One at a time, candidates from 13 crystals that contain magnesium are calculated with PET-OMAD-S in UPET, until one shows a longitudinal speed of sound of 4.9 km/s within 0.1 km/s. The following values of volume per atom come from earlier calculations on the candidates.

```
candidate	volume per atom (Å³)
Mg4CdS5 (I-4m2)	23.0
MgAl2In2CdS8 (Imm2)	20.7
Mg4GaSb (R-3m)	23.9
BaMg2Sb2 (P-3m1)	31.6
CaMg3S4 (Pm-3m)	18.8
Mg2SiSnN4 (I-4)	12.2
MgSiAs2 (Pna2_1)	23.5
MgZnTe2 (R3m)	30.6
Ca2MgTe3 (P-3m1)	29.2
RbKMg2F6 (Fm-3m)	13.1
Mg6Bi3Sb (Cm)	27.1
Mg5ZnSeS5 (P2)	22.5
Ca3MgS4 (Pm-3m)	21.2
```

Among crystals that contain magnesium, a larger volume per atom has mostly gone with a lower longitudinal speed of sound in earlier results, and the search uses this as a guide.

The calculation for MgAl2In2CdS8, the first candidate, gives 5.3 km/s.

The result is above the target. The next candidate, Mg5ZnSeS5, has a larger volume per atom of 22.5 Å³ and gives 5.5 km/s.

Contrary to the rule of thumb, Mg5ZnSeS5 took the value further from the target. The volume per atom is evidently not the only factor, and the search goes on. To bring the value down, a crystal with a larger volume per atom is chosen: MgSiAs2, at 23.5 Å³. It gives 5.1 km/s.

Since the value is too high, the search turns to a larger volume per atom, choosing Mg4GaSb (23.9 Å³). It gives 4.9 km/s.

This is the crystal the search was looking for, found after four runs.